### Choosing from crystals that contain indium by mean nearest-neighbour distance

Among 10 crystals that contain indium, the aim is one with a mean nearest-neighbour distance of 2.314 Å, within 0.020 Å. Candidates are calculated one after another with rVV10 in Quantum ESPRESSO. The table gives the known mean atomic mass of each candidate.

| candidate | mean atomic mass (u) |
|---|---|
| InAs (zinc blende) | 94.9 |
| GaInSb2 (P3m1) | 107.0 |
| InP (rock salt) | 72.9 |
| In3GeSbS7 (P3m1) | 63.6 |
| ScInGe2Te5 (P3m1) | 104.8 |
| NaInO (P4/mmm) | 51.3 |
| InN (zinc blende) | 64.4 |
| Al2GaInN4 (P-42m) | 36.8 |
| In2PN (P-6m2) | 68.7 |
| InAlSb2 (P3m1) | 96.3 |

Earlier results for crystals that contain indium show that those with a higher mean atomic mass mostly have a larger mean nearest-neighbour distance. I used this to choose the candidates.

1. The search begins with In3GeSbS7, whose mean nearest-neighbour distance is 2.649 Å.
2. The result is above the target, so I took Al2GaInN4, with a lower mean atomic mass of 36.8 u. It gives 1.968 Å.
3. A straight line through the last two results puts the target at a mean atomic mass of about 50.4 u. Of those left, NaInO comes nearest (51.3 u), and it gives 2.314 Å.

This is the crystal I was looking for, so the search ends here.